### Adjusting strain along [0001] under uniaxial stress to reach a chosen mean nearest-neighbour distance in B2SbAs (R3m)

Aim: find the strain along [0001] under uniaxial stress at which the mean nearest-neighbour distance of B2SbAs (R3m) reaches 2.1308 Å, within 0.0010 Å. Calculations with PBEsol in VASP 6.6.1 answer this. Runs are possible only at -2, -1, 0, +1 and +2 %.

The search starts at 0 %. The result is 2.1157 Å.

The value is too low. We know that stretching a crystal usually moves its atoms apart. So we move to +1 %. The result is 2.1233 Å.

The last two runs define a straight line. It meets the target near +2.0 %. The closest setting is +2 %, which gives 2.1310 Å.

The target 2.1308 Å is met within the tolerance. The search ends here.